# Minimum direct gap of MgH2O2 (P-3m1) as a function of pressure

Sought: the pressure that gives MgH2O2 (P-3m1) a minimum direct gap of 5.47 eV ± 0.03 eV. Method: r2SCAN+D4. Program: VASP. Calculations are available only at 0, 1.5, 3 and 6 GPa.

Run 1: 0 GPa, result 5.31 eV.

Run 1 was placed at a boundary setting and returned a value below the target. All remaining candidates lie on one side of it. The next run, at 1.5 GPa, returned 5.47 eV.

This is within the tolerance of the target, and the search ends.